### Picking one of the crystals of space group P-6m2 that contain tellurium by its density

Among 10 crystals of space group P-6m2 that contain tellurium, I looked for one with a density of 2.98 g/cm³ to within 0.10 g/cm³. The calculations were done with r2SCAN in the unnamed plane-wave code, one candidate at a time.

Here are the candidates with their mean atomic masses, which are known in advance:

| candidate | mean atomic mass (u) |
|---|---|
| Y2BeAs2Te | 77.4 |
| ScZn2Te3H | 79.9 |
| Cu2TeSe | 83.4 |
| TlAgTe | 146.6 |
| La2BeAs2Te | 94.0 |
| La2BeSb2Te | 109.7 |
| Ca3SiTe | 55.2 |
| Pb6TeSe5 | 147.1 |
| ScZn2Te3F | 82.5 |
| ScZn2Te3Cl | 84.9 |

What helps here is that, for crystals of space group P-6m2 that contain tellurium, earlier results show a higher mean atomic mass mostly going with a higher density. I picked candidates on that basis. Starting with La2BeSb2Te, the result was 4.67 g/cm³. Too high, so the search moved to a lower mean atomic mass. The next candidate, Y2BeAs2Te with 77.4 u, gave 4.34 g/cm³. Since the result is above the target, I moved to a lower mean atomic mass and took Ca3SiTe (55.2 u), which gave 3.03 g/cm³. That matches the target of 2.98 g/cm³ within the tolerance, so this is the crystal I was looking for. It took three runs to find it.